To find a crystal with a change in volume per atom of 1.9 % within 0.2 % among 16 cadmium-doped crystals, candidates are calculated one after another with PET-OMat-S in UPET 0.3.1.

The following table collects the distance to the site's neighbours of each candidate from earlier calculations.

| candidate | crystal structure | defect | mean distance to neighbours (Å) |
|---|---|---|---|
| ZnSnAs2 | I-42d | Cd-doped, cell of 32 atoms | 2.646 |
| Al3AsP2 | Imm2 | Cd-doped, cell of 30 atoms | 2.585 |
| NbN | NiAs type | Cd-doped, cell of 36 atoms | 2.354 |
| Ti2O3 | R-3c | Cd-doped, cell of 40 atoms | 2.286 |
| Ti3In | P6_3/mmc | Cd-doped, cell of 24 atoms | 2.961 |
| MgSe | zinc blende | Cd-doped, cell of 54 atoms | 2.676 |
| GaCo | CsCl type | Cd-doped, cell of 32 atoms | 2.602 |
| In4SeS5 | C2 | Cd-doped, cell of 40 atoms | 2.740 |
| In | I4/mmm | Cd-doped, cell of 27 atoms | 3.369 |
| ZnAl3 | Cu3Au type | Cd-doped, cell of 32 atoms | 2.916 |
| Cs3K2AgSb2 | R-3m | Cd-doped, cell of 32 atoms | 2.721 |
| GaInSb2 | R3m | Cd-doped, cell of 28 atoms | 2.804 |
| ZnAg2I4 | Pmn2_1 | Cd-doped, cell of 28 atoms | 2.838 |
| CuAgS | Pnma | Cd-doped, cell of 24 atoms | 2.576 |
| ZnAl2 | P-3m1 | Cd-doped, cell of 24 atoms | 2.908 |
| Li3N | P6/mmm | Cd-doped, cell of 32 atoms | 2.298 |

For cadmium-doped crystals, earlier results link a larger distance to the site's neighbours with a smaller change in volume per atom in most cases, which indicates where to look next.

For Cd-doped MgSe, the first candidate, the result is 0.4 %.

The value is too low, which points to a smaller distance to the site's neighbours. The next candidate, Cd-doped NbN at 2.354 Å, gives 0.9 %.

With the result below the target, the search moves to a smaller distance to the site's neighbours and takes Cd-doped Ti2O3 (2.286 Å), which gives 1.8 %.

With this result the crystal sought is found, and no further candidates are examined.